Among 14 molybdenum-doped crystals, one with a substitution energy of 1.49 eV within 0.10 eV is sought. r2SCAN calculations in VASP 6.6.1 treat one candidate at a time. For each candidate, the distance to the site's neighbours is known from earlier calculations:

```json
[
  {"candidate": "Sr3V2O8", "crystal structure": "R-3m", "defect": "Mo-doped, cell of 26 atoms", "mean distance to neighbours (Å)": 1.816},
  {"candidate": "TiC", "crystal structure": "rock salt", "defect": "Mo-doped, cell of 32 atoms", "mean distance to neighbours (Å)": 2.161},
  {"candidate": "Ir", "crystal structure": "fcc", "defect": "Mo-doped, cell of 27 atoms", "mean distance to neighbours (Å)": 2.697},
  {"candidate": "HfNbC2", "crystal structure": "R-3m", "defect": "Mo-doped, cell of 28 atoms", "mean distance to neighbours (Å)": 2.250},
  {"candidate": "Zr2InN", "crystal structure": "P6_3/mmc", "defect": "Mo-doped, cell of 32 atoms", "mean distance to neighbours (Å)": 2.267},
  {"candidate": "TaNbP2", "crystal structure": "C2", "defect": "Mo-doped, cell of 36 atoms", "mean distance to neighbours (Å)": 2.507},
  {"candidate": "TaNb2CN2", "crystal structure": "P3m1", "defect": "Mo-doped, cell of 24 atoms", "mean distance to neighbours (Å)": 2.203},
  {"candidate": "Li2TaSbO6", "crystal structure": "R3", "defect": "Mo-doped, cell of 40 atoms", "mean distance to neighbours (Å)": 1.969},
  {"candidate": "Hf2NbCN2", "crystal structure": "P3m1", "defect": "Mo-doped, cell of 24 atoms", "mean distance to neighbours (Å)": 2.295},
  {"candidate": "Hf2Ta3NbC6", "crystal structure": "P2/m", "defect": "Mo-doped, cell of 24 atoms", "mean distance to neighbours (Å)": 2.266},
  {"candidate": "ZrV2", "crystal structure": "cubic Laves", "defect": "Mo-doped, cell of 24 atoms", "mean distance to neighbours (Å)": 2.999},
  {"candidate": "Hf2Ta2CN3", "crystal structure": "P-6m2", "defect": "Mo-doped, cell of 32 atoms", "mean distance to neighbours (Å)": 2.302},
  {"candidate": "TiSb2", "crystal structure": "I4/mcm", "defect": "Mo-doped, cell of 24 atoms", "mean distance to neighbours (Å)": 2.902},
  {"candidate": "Rh3W", "crystal structure": "P6_3/mmc", "defect": "Mo-doped, cell of 24 atoms", "mean distance to neighbours (Å)": 2.712}
]
```

In earlier results for molybdenum-doped crystals, those whose distance to the site's neighbours is larger mostly have a lower substitution energy. The selection follows this rule, restricted to molybdenum-doped crystals.

Starting with Mo-doped Sr3V2O8, the calculated substitution energy is 3.30 eV. Above target, so a larger distance to the site's neighbours is needed. Mo-doped TaNb2CN2, at 2.203 Å, gives 0.97 eV. Drawing a straight line through the last two results gives a distance to the site's neighbours near 2.117 Å. Mo-doped TiC, with 2.161 Å, is the closest left and gives 1.43 eV. The value lies within the tolerance, so this crystal is the answer to the search.